### Target volume per atom for MnFeNi3Pd3 (P-4m2): a search over biaxial strain in the (001) plane

At which biaxial strain in the (001) plane does the volume per atom of MnFeNi3Pd3 (P-4m2) reach 12.73 Å³, within 0.02 Å³? I answer this with PBEsol calculations in VASP. Available settings: -2, -1, 0, +1 and +2 %. Calculations at other settings are not possible.

I start at 0 % and obtain 12.53 Å³.

My current result is too low, and stretching a crystal usually gives it more volume. I therefore chose +1 % and obtained 12.63 Å³.

The linear estimate from the last two runs is about +2.0 %. I run the closest setting, +2 %, and get 12.73 Å³.

That is within the tolerance, so the search ends here.